Finding the pressure that gives ScAgO3 (P6_3cm) a desired density

Calculations with PET-OMAD-S in UPET 0.3.1 are used to determine the pressure at which ScAgO3 (P6_3cm) reaches a density of 5.547 g/cm³, allowing a deviation of 0.010 g/cm³. Calculations are available only at 0, 2, 4 and 8 GPa, so the answer can be given only in terms of these settings.

The search begins at 8 GPa, where the calculation yields 5.764 g/cm³. It is established that pressure raises the density. As the value found up to this point is too high, the search continued at 2 GPa, where the calculation gave 5.576 g/cm³. The change went the right way without going far enough, so a run further along, at 0 GPa, follows. It gives 5.509 g/cm³. Since the target of 5.547 g/cm³ falls between the results at 0 GPa and 2 GPa, two adjacent settings, and neither is within the tolerance, the search concludes without a match. The nearer of the two is 2 GPa, which gave 5.576 g/cm³, and a linear interpolation suggests that the target would be reached near 1.1 GPa.